**Finding a crystal with a given minimum direct gap among sheets that contain selenium**

We have 9 sheets that contain selenium and want the one with a minimum direct gap of 0.45 eV, allowing 0.03 eV. The minimum direct gap is calculated with PBE+D3 in GPAW 26.7.0 for one candidate at a time.

The following table shows the mean nearest-neighbour distance for all candidates, known from earlier calculations.

| candidate | form | mean nearest-neighbour distance (Å) |
|---|---|---|
| SnSeS | 4 layers | 2.647 |
| Sb2TeSe2 | 2 layers | 2.886 |
| GaInSeS | 3 layers | 2.514 |
| InSe | 3 layers | 2.663 |
| GaSe | single layer | 2.473 |
| BiSbSe3 | single layer | 2.869 |
| ZnSnSe2 | parallel, Se over a hollow | 2.566 |
| Ga2SeS | 3 layers | 2.424 |
| SnSe2 | single layer | 2.734 |

Earlier results for sheets that contain selenium show that those with a larger mean nearest-neighbour distance mostly have a smaller minimum direct gap. We use this to guide the choice.

The first candidate is ZnSnSe2, and its minimum direct gap comes out as 0.76 eV.

The result is above the target. We therefore pick a crystal with a larger mean nearest-neighbour distance, SnSeS (2.647 Å), and get 0.75 eV.

The value is too high, so we choose SnSe2, which has a larger mean nearest-neighbour distance of 2.734 Å. The calculation gives 1.12 eV.

SnSe2 does not follow the rule of thumb and moves us away from the target. The mean nearest-neighbour distance is only a rough guide, so we carry on. We need a lower result, which points to a larger mean nearest-neighbour distance. Sb2TeSe2, with 2.886 Å, gives 0.47 eV.

This is within the tolerance, so this crystal is the one we were looking for.